Among 8 crystals that contain calcium, the aim is to find one whose energy of the first bright exciton equals 5.64 eV to within 0.06 eV. Candidates are calculated one after another with HSE06+BSE in VASP 6.6.1. All calculations start from structures relaxed beforehand with HSE06.

Earlier calculations give the refractive index at 589 nm with excitons of each candidate, listed in the following table.

| candidate | refractive index at 589 nm, with excitons |
|---|---|
| CaNbNO2 (P4mm) | 2.3 |
| Ca3NbVO8 (Cm) | 2.0 |
| CaPbF4 (P4/mmm) | 1.8 |
| CaPb3F8 (Pm-3m) | 1.9 |
| Ca3Nb2O8 (C2/m) | 2.0 |
| Ca3PbF8 (Pm-3m) | 1.7 |
| CaO (rock salt) | 2.0 |
| Ca3V2O8 (C2/m) | 2.0 |

Among crystals that contain calcium, a higher refractive index at 589 nm with excitons mostly goes with a smaller value of energy of the first bright exciton, according to earlier results. The search makes use of this.

1. Starting with CaPbF4, the energy of the first bright exciton is found to be 4.93 eV.
2. This result is too low, so the next candidate has a lower refractive index at 589 nm with excitons: Ca3PbF8, with 1.7. It gives 5.62 eV.

The crystal therefore meets the requirement, and no further candidate is examined.